### Finding the pressure that gives V3Ag (Cu3Au type) a target lattice parameter a

At which pressure does the lattice parameter a of V3Ag (Cu3Au type) reach 3.8038 Å, within 0.0020 Å? We answer this with a series of r2SCAN calculations in VASP 6.6.1. Only the settings 0, 2.5, 5 and 7.5 GPa were available for the calculations, and any answer must be drawn from them.

At 0 GPa, the initial run gives 3.8538 Å. The value so far was too high. Because pressure usually shortens the lattice parameters, the next run used 5 GPa, which gave 3.8202 Å. The straight line through the two latest points crosses the target at about 7.4 GPa, and the nearest available setting, 7.5 GPa, yields 3.8047 Å. The result falls within the tolerance, which ends the search after three runs.

The table below lists every run described above, in the order in which it was made.

| pressure (GPa) | a (Å) |
|---|---|
| 0 | 3.8538 |
| 5 | 3.8202 |
| 7.5 | 3.8047 |